We want the strain normal to the plane of CsCuO2 (Cmcm) to come to 0.325 %, within 0.030 %, and ask which biaxial strain in the (001) plane achieves this. The answer comes from PET-MAD-S 1.6 calculations in UPET. The choice is restricted to -1.5, -0.75, +0.75 and +1.5 %, since these are the only settings at which a run can be made.

The search opens with a run at +0.75 %, which gives -0.129 %. So far the value is too low. Physics gives a clear hint here: a crystal that is stretched in a plane usually gets thinner across it. Following that hint, we move to -1.5 % and obtain 0.319 %. The search is finished, since this value is close enough to 0.325 %. It took two runs.